## Selection by band gap among crystals of four elements

This entry records a search among 12 crystals of four elements for one with a band gap of 2.16 eV, to within 0.10 eV. Candidates are calculated one after another using B1WC in VASP. The crystal structures were relaxed beforehand with r2SCAN. The candidates and their known values of the mean atomic mass are listed below.

| candidate | mean atomic mass (u) |
|---|---|
| AlGa2Ag3S6 (P31c) | 56.9 |
| Y2ScAg3O6 (C2/m) | 53.5 |
| CaCu2GeTe4 (I-4) | 93.8 |
| AlIn2SbP2 (P3m1) | 73.4 |
| GaCuSiSe4 (Aem2) | 68.2 |
| Ag4SiGeS6 (P1) | 60.4 |
| Sc3AlInN5 (R3m) | 34.7 |
| In2AgBiSe2 (I-4m2) | 117.4 |
| Mg2ZnCdO4 (P3m1) | 36.3 |
| Mg4ZnCdO6 (P-3m1) | 30.9 |
| Y2ScCu3O6 (C2/m) | 42.5 |
| AuCSN (R3m) | 63.8 |

Previous results for crystals of four elements point to an opposing tendency, namely that a higher mean atomic mass mostly accompanies a smaller band gap. This informs the choice.

The search began with Mg2ZnCdO4. Its band gap came out as 2.27 eV. The result exceeds the target. The next candidate is therefore Y2ScCu3O6, whose mean atomic mass is higher at 42.5 u. Its result was 3.75 eV. For Y2ScCu3O6, the result moved in the wrong direction. This shows that the mean atomic mass is not all that matters. The search continues with the remaining candidates. As the value is too high, the search moved to a higher mean atomic mass, choosing AlIn2SbP2 (73.4 u). The calculation gave 0.97 eV. Drawing a straight line through the previous two results pointed to a mean atomic mass of about 60.2 u. Among those left, Ag4SiGeS6 (60.4 u) was closest. Its result was 1.93 eV. A linear estimate from the last two results placed the target at a mean atomic mass of about 57.3 u. The nearest candidate left was AlGa2Ag3S6 (56.9 u), which gave 2.13 eV. This identifies the crystal in question, and no further candidates were examined.